At what share of S replaced by Se does the band gap of SiS2 (single layer) come to 2.74 eV, give or take 0.04 eV? This search answers the question with PBEsol calculations run in VASP. The atomic positions and cell shapes had already been relaxed with PBE, not with the method used for these calculations. Runs are available at 0, 12.5, 50, 75 and 100 % and at no other settings.

At 12.5 %, the starting point, the calculation yields 3.12 eV. The result is higher than wanted. Which way to move is not yet known from one run, so the next calculation is at 75 %. It gives 2.76 eV. That is within the tolerance, and the search stops here, after two runs in total.